The effective electron mass of crystals that contain titanium and the search for a given value

Among 8 crystals that contain titanium, I looked for one with an effective electron mass of 3.064 mₑ, within 0.050 mₑ, calculating the effective electron mass with optB88-vdW in SIESTA for one candidate at a time. The crystal structures had been relaxed beforehand with r2SCAN. For each candidate, the minimum direct gap has been calculated previously and is given in the following table.

| candidate | structure | minimum direct gap (eV) |
|---|---|---|
| SrTiAl2O6 | R32 | 1.948 |
| BaCaTi2O6 | Fm-3m | 1.834 |
| Ba2SrTi3O9 | Cm | 2.421 |
| Ba3ZrTi2O9 | P4/mmm | 1.979 |
| Ba3HfTi2O9 | Amm2 | 2.919 |
| Lu4Ti3O12 | R-3 | 2.723 |
| TiSi2GeO8 | P3 | 4.447 |
| HfTi3O8 | P-42m | 2.550 |

Among crystals that contain titanium, a larger minimum direct gap has mostly gone together with a larger effective electron mass in earlier results, and this guided the search. I began with Ba3ZrTi2O9, whose effective electron mass came out as 0.655 mₑ. As the value was too low, I moved to TiSi2GeO8, whose minimum direct gap of 4.447 eV is larger. It gave 3.056 mₑ. The search can stop here, as this crystal matches the target value, 3.064 mₑ.